## Screening crystals of space group I-42d for a target band gap

Task: among 11 crystals of space group I-42d, find one with a band gap of 2.492 eV, within 0.090 eV. Method: vdW-DF-C09. Program: SIESTA 5.4.2. One candidate per run.

The mean nearest-neighbour distance of every candidate is known from earlier calculations:

```
candidate  mean nearest-neighbour distance (Å)
AlCuTe2                                   2.61
AgGaS2                                    2.37
CaTiN2                                    2.04
CdGeP2                                    2.41
CdGeAs2                                   2.52
GaAgTe2                                   2.69
CdGeN2                                    1.98
AlCuSe2                                   2.42
GaCuTe2                                   2.60
CaGeN2                                    2.02
GaAgSe2                                   2.50
```

Guide for the search: in earlier results for crystals of space group I-42d, the band gap is mostly smaller where the mean nearest-neighbour distance is larger.

1. Start with GaAgTe2. The run gives 0.238 eV.
2. This is too low. The next choice is CaTiN2, whose mean nearest-neighbour distance is smaller, at 2.04 Å. It gives 2.468 eV.

This crystal is the one sought. The search ends.